The task: find the biaxial strain in the (001) plane that gives ScNbSi2 (Pmc2_1) a mean nearest-neighbour distance of 2.541 Å, within 0.001 Å. We calculate with PET-OMat-S in UPET 0.3.1. We restrict the search to the settings we can compute, which are -1.5, -1, -0.5 and 0 %.

Run one uses 0 % and yields 2.543 Å.
Here stretching a crystal usually moves its atoms apart. Our result is too high, so −0.5 % is the sensible next step. It yields 2.537 Å.
No setting meets the target of 2.541 Å. The settings −0.5 % and 0 % are neighbours, and the target lies between their results. Neither result falls within the tolerance. The closest is 0 %, with 2.543 Å. A straight line between the two results reaches 2.541 Å at about −0.17 %.